# Finding the biaxial strain in the (100) plane that gives AgMo (Cmmm) the wanted density

The aim is to locate the biaxial strain in the (100) plane for which AgMo (Cmmm) has a density of 10.23 g/cm³, accurate to 0.01 g/cm³, and VASP calculations at the PBE level serve this purpose. It should be kept in mind that the available settings are limited to -2, -1, 0, +1 and +2 %.

Starting at -1 %, one obtains 10.32 g/cm³. The result so far was too high, and since stretching a crystal usually lowers its density, the next run used 0 %, which gave 10.29 g/cm³. A linear estimate based on the two latest runs gives roughly +2.0 %, and the calculation at the closest available setting, +2 %, returns 10.22 g/cm³. This lies within the tolerance, and the search ended there.

The runs described above are collected in the following table in the order in which they were carried out.

| strain (%) | density (g/cm³) |
|---|---|
| -1 | 10.32 |
| 0 | 10.29 |
| 2 | 10.22 |